A hunt through crystals that contain silicon for a given mean nearest-neighbour distance

There are 14 crystals that contain silicon to choose from. We want one with a mean nearest-neighbour distance of 2.92 Å, give or take 0.03 Å. Each candidate is calculated in turn with MACE-MPA-0 in MACE 0.3.16. We already know the mean atomic mass of all candidates. Here it is.

| candidate | structure | mean atomic mass (u) |
|---|---|---|
| Hf3NiSi4 | Pm | 88.3 |
| CoNiWSi6 | P3m1 | 52.2 |
| SrSi2Pb2 | P-3m1 | 111.6 |
| NiIr2SiGe2 | P3m1 | 102.7 |
| CoNiSiGe | P2_1 | 54.6 |
| Ti4Ni3PtSi4 | Pm | 56.2 |
| Mg4HfSiO8 | F-43m | 30.8 |
| Ba4SiGe3O12 | P1 | 49.4 |
| SiGe7 | I-42m | 67.1 |
| Zn2FeRu3Si2 | I4mm | 68.2 |
| SiO2 | Cc | 20.0 |
| Si5Sn3 | Amm2 | 62.1 |
| Ti2Co3Si4 | P-3m1 | 42.8 |
| SiPbO3 | cubic perovskite | 56.7 |

The choice follows a trend seen in earlier results for crystals that contain silicon. In these crystals, the mean nearest-neighbour distance mostly rises with the mean atomic mass. A higher mean atomic mass usually means a larger mean nearest-neighbour distance.

The first candidate is SiGe7. Its mean nearest-neighbour distance comes out at 2.44 Å. The result is below the target. We turn to a crystal with a higher mean atomic mass: NiIr2SiGe2, at 102.7 u. Its result is 2.50 Å. That falls short. Next is SrSi2Pb2, whose mean atomic mass is higher at 111.6 u. The calculation yields 2.93 Å. That is close enough to 2.92 Å. The search among the crystals ends here.